The workflow calculates the Debye temperature of 8 crystals that contain hydrogen, one at a time. It stops when a result lies within 20 K of 267 K. The calculations use PET-OMat-S in UPET 0.3.1. The following table lists the volume per atom of each candidate. These values come from earlier calculations.

| candidate | structure | volume per atom (Å³) |
|---|---|---|
| ScCoH2 | Pmmm | 9.37 |
| ThV2H2 | P6/mmm | 12.99 |
| Sr2PH | P3m1 | 29.93 |
| K2FeAuH6 | P4/mmm | 12.44 |
| CaGa2H2 | P-3m1 | 14.45 |
| CoH | rock salt | 6.32 |
| VH2 | fluorite | 6.23 |
| Mg3H2Cl4 | I4/mmm | 22.36 |

For crystals that contain hydrogen, earlier results show a trend. Where the volume per atom is larger, the Debye temperature is mostly lower. The choice of candidates follows this trend.

The search starts with VH2. The result is 724 K.

The value is too high. Mg3H2Cl4 is calculated next, because its volume per atom of 22.36 Å³ is larger. The result is 328 K.

The result lies above the target. The search moves to a larger volume per atom. The next candidate is Sr2PH, with 29.93 Å³. It yields 212 K.

The interval for the wanted volume per atom is now bounded by 22.36 Å³ and 29.93 Å³. This interval follows from the results so far and the search rule. No untried candidate lies inside it, so the search ends here. In total, three runs were made. The nearest value came from Sr2PH, at 212 K.